Candidates are calculated one after another until one has a transverse speed of sound of 1.8 km/s, within 0.1 km/s. The pool holds 10 crystals of the CsCl type. The method is PBEsol in ABINIT 10.8.3.

Earlier calculations provide the volume per atom for all candidates. The table gives them.

```
candidate	volume per atom (Å³)
AlIr	13.4
AlRu	13.2
HfOs	16.8
AlRh	13.1
LuAg	21.6
AlCo	11.3
CaIn	27.3
ZrOs	17.1
TaNb	17.6
GaRu	13.4
```

This search draws on earlier results for crystals of the CsCl type. In those, the transverse speed of sound was mostly lower when the volume per atom was larger. The next candidate is chosen accordingly.

For AlIr, the first candidate, the transverse speed of sound is 2.7 km/s.

The value is too high. The search moves to a larger volume per atom. For TaNb, with 17.6 Å³, the result is 2.0 km/s.

The target is lower. Hence LuAg is tried, whose volume per atom is larger at 21.6 Å³. Its value is 1.8 km/s.

The calculation for LuAg gives 1.8 km/s. That meets the target of 1.8 km/s. The search took three runs.